PBEsol calculations in VASP 6.6.1 are used to find the pressure that gives Si3N4 (P6_3/m) a minimum optical phonon frequency of 159.8 cm⁻¹. A result within 0.7 cm⁻¹ counts as a match. Only 0, 4, 8 and 16 GPa can be used as settings.

The first calculation is done at 0 GPa. It gives 174.2 cm⁻¹. The search began at the end of the range. That first value was too high. So the remaining settings all lie on one side. Next comes 4 GPa, which gives 170.7 cm⁻¹. A linear estimate from the last two runs puts the target near 16.5 GPa. The run is made at 16 GPa, the closest available setting. The result is 159.6 cm⁻¹. This lies close enough to the target of 159.8 cm⁻¹. The search stops after three runs.